Search over biaxial strain in the (0001) plane for a target volume per atom in GeC5 (P3m1)

At which biaxial strain in the (0001) plane does the volume per atom of GeC5 (P3m1) come to 7.727 Å³, within 0.020 Å³? PET-OMat-S calculations in UPET 0.3.1 were used to find out. Runs were possible only at -1.2, 0, +1.2 and +2.4 %.

A first calculation at +1.2 % returned 7.895 Å³. The last result was too high. The next setting, 0 %, was chosen on the side indicated by the fact that stretching a crystal usually gives it more volume. It gave 7.728 Å³. That value lay within the tolerance, and the search was closed.